### Biaxial strain in the (10-10) plane as a control on the density of ZnGeN2 (R-3m)

Using PET-OMAD-S in UPET 0.3.1, we look for the biaxial strain in the (10-10) plane that brings the density of ZnGeN2 (R-3m) to 7.22 g/cm³, allowing a tolerance of 0.01 g/cm³. Calculations are available only at the following settings: 0, +0.5, +1 and +1.5 %.

A first calculation at +1.5 % gives a value of 7.12 g/cm³. The current value is too low, and the physics offers a clear guide here: stretching a crystal usually lowers its density. Following this, the search turns to +0.5 %, where the value is 7.23 g/cm³. This meets the target of 7.22 g/cm³ within the tolerance, which concludes the search after two runs.